This entry searches 13 crystals of space group C2 that contain phosphorus for a shear modulus of 39.8 GPa within 3.0 GPa, calculating one candidate at a time by PET-MAD-S 1.6 in UPET.

For each candidate, the table gives its volume per atom from earlier calculations.

```
candidate	volume per atom (Å³)
Nb4AsP3	16.4
Ga2In4Sb3As2P	28.9
Cd2Sn2AsP3	26.2
ZnBeGe2As2P2	20.0
Ga2In4Sb3P3	27.9
Nb8AsP7	16.2
Al6Sb2AsP3	23.7
In5As2P3	26.8
Cd2Si2Sb3P	27.7
Zn2Cu2SiSn3P8	21.0
Nb4As3P	17.2
In6SbAsP4	27.5
Cd2Ge2As3P	24.5
```

Among crystals of space group C2 that contain phosphorus, a larger volume per atom has mostly gone with a lower shear modulus in earlier results. I let this guide which candidate to try.

The first candidate is Cd2Sn2AsP3, and its shear modulus comes out as 25.8 GPa. That is too low, so I turn to a crystal with a smaller volume per atom: Al6Sb2AsP3, whose volume per atom is 23.7 Å³. It gives 37.9 GPa. This crystal meets the target of 39.8 GPa, so the search ends here.